Picking a crystal by its ionisation energy from among films with (11-20) faces

My aim was a crystal with an ionisation energy of 6.215 eV, within 0.100 eV, chosen from 10 films with (11-20) faces. I calculated each candidate's ionisation energy in turn with PBE in GPAW 26.7.0. I started from earlier calculations, which provide the band gap of every candidate, as listed below.

| candidate | crystal structure | film | band gap (eV) |
|---|---|---|---|
| GaInS3(11-20) | R3c | 12.9 Å | 1.41 |
| ZnSiP2(11-20) | P3m1 | 7.6 Å | 0.53 |
| In2AsN(11-20) | P3m1 | 3.9 Å | 1.24 |
| Al2CO(11-20) | P-6m2 | 5.2 Å | 1.79 |
| Si2Ge3Sn(11-20) | P3m1 | 6.1 Å, H-capped | 1.36 |
| HfSiC2(11-20) | P3m1 | 8.3 Å | 0.72 |
| Ge(11-20) | P6_3/mmc | 8.1 Å, H-capped | 1.34 |
| CsRbI2(11-20) | R-3m | 10.8 Å | 3.43 |
| MgZn2CdS4(11-20) | P3m1 | 7.9 Å | 2.39 |
| Rb2PtC2(11-20) | P-3m1 | 8.2 Å | 0.42 |

Earlier results offer a useful hint for films with (11-20) faces. Those with a larger band gap mostly also have a higher ionisation energy, so I chose with that in mind.

I began with ZnSiP2(11-20) and got 5.169 eV. That is too low, so next comes a crystal with a larger band gap: Ge(11-20), with 1.34 eV. It gives 4.700 eV. Against the rule of thumb, the result for Ge(11-20) drifted away from the target. The band gap alone does not decide, and I went on. Since the value is too low, I chose MgZn2CdS4(11-20), with a band gap of 2.39 eV, which is larger. The result is 6.154 eV. That meets the target of 6.215 eV, so this crystal is the one.